The density of NbS (NiAs type) is calculated at several values of pressure with HSE12s in the unnamed plane-wave code, until it reaches 6.822 g/cm³ to within 0.010 g/cm³. Results can only be obtained for 0, 2.5, 5 and 7.5 GPa.

The first run, at 2.5 GPa, gives 6.909 g/cm³. At this stage the result is too high. It is known that pressure raises the density, so the search moved to 0 GPa, which gave 6.827 g/cm³. This meets the target within the tolerance, so the search is complete after two runs.